Screening crystals of 5 elements for a given effective electron mass

I went looking among 12 crystals of 5 elements for one with an effective electron mass of 0.180 mₑ (tolerance 0.020 mₑ), running VASP 6.6.1 with PBE on one candidate after another.

From earlier calculations, the band gap of each candidate is already known:

```
candidate      structure  band gap (eV)
BaSrTiSnO6          Pmm2            2.4
Al2GaIn2As4P          Cm            0.5
Zr3Si4SnS2O14         Pm            1.7
ZrSi4Sn3S2O14         Pm            1.1
BaSrHfSnO6           I-4            3.8
BaTiSnPbO6         F-43m            2.7
Cs2LiSbIBr5           Cm            0.7
Y2Sc3AlIn2N8        Pmm2            0.9
BaSrZrHfO6         F-43m            3.4
Ba3ZrHfSnO9         Amm2            3.4
YSc2AlIn2N6           C2            1.6
LaTlCdMoO6         F-43m            1.9
```

Earlier results for crystals of 5 elements show that those with a larger band gap mostly have a larger effective electron mass, so I used that to guide my choice. I began with YSc2AlIn2N6 and found an effective electron mass of 0.502 mₑ. The result exceeded the target, and a candidate with a smaller band gap was chosen, ZrSi4Sn3S2O14 at 1.1 eV. This gave 0.392 mₑ. That was too high. I tried Cs2LiSbIBr5 next, with a band gap of 0.7 eV, which is smaller, and found 0.185 mₑ. So this one fits, and I did not need to look further.